Matching a desired Debye temperature within a set of crystals that contain selenium

We wish to identify which of 10 crystals that contain selenium comes within 5.0 K of a Debye temperature of 160.0 K. Each candidate is calculated separately in MACE with MACE-MPA-0. To guide the search we use the mean atomic mass, which is known for each candidate and shown in the following table.

```
candidate             mean atomic mass (u)
CdPb3Te2Se2 (P2_1/m)                   143
GeSeS (I2_12_12_1)                      61
LiGaSe2 (I-42d)                         59
LaScTa2Se8 (Cm)                         98
GaCd2AgSe4 (I-42m)                      90
Zn4TeSeS2 (P-42m)                       67
Ge4TeSeS2 (C2/m)                        70
CdPb2Se3 (P-3m1)                       127
Sc2AsSe (R-3m)                          61
Mg4Te3Se (P-4m2)                        70
```

Earlier results for crystals that contain selenium show that those with a higher mean atomic mass mostly have a lower Debye temperature. We use this trend to guide our choice.

To begin with, we calculate CdPb2Se3 and find a Debye temperature of 170.2 K.

The result exceeds the target. Following the rule of thumb, we move to a higher mean atomic mass and calculate CdPb3Te2Se2, whose mean atomic mass is 143 u. The result is 156.6 K.

This crystal therefore meets the target of 160.0 K, and the search is complete. It took two runs.